Among 15 crystals of three elements, one is wanted with a density of 3.97 g/cm³, give or take 0.20 g/cm³. The density comes from LDA calculations in SIESTA, run for one candidate at a time.

To guide the choice, the mean atomic mass is known for all candidates:

```
candidate             mean atomic mass (u)
AgGeB (P6_3/mmc)                      63.8
Sr3PbO4 (I4mm)                        66.8
CdPbS2 (Cm)                           95.9
Zn5TeSe4 (I-4m2)                      77.0
LiZnP (half-Heusler)                  34.4
ZrPtSe4 (C2/m)                       100.4
Ga2Ge2Se5 (P-3m1)                     75.5
InAgSn2 (P-6m2)                      115.0
In2AgBi2 (I4mm)                      151.1
LiInO2 (P4/nmm)                       38.4
SiAs2O7 (P6_3/m)                      29.0
Si5GeC4 (R3m)                         26.1
Li2CuPb (F-43m)                       71.2
SnPbO2 (P4/nmm)                       89.5
YAlO3 (R-3)                           32.8
```

Earlier results for crystals of three elements show that those with a higher mean atomic mass mostly have a higher density, which helps guide the choice. First up is Li2CuPb, with a result of 7.59 g/cm³. Since the result is above the target, a crystal with a lower mean atomic mass comes next. Si5GeC4, at 26.1 u, gives 3.60 g/cm³. From a straight line through the last two points, the target corresponds to a mean atomic mass of roughly 30.3 u. Among the remaining crystals, SiAs2O7 with 29.0 u comes closest. It gives 3.89 g/cm³. That matches 3.97 g/cm³ within the tolerance, so this crystal is the one sought, found after three runs.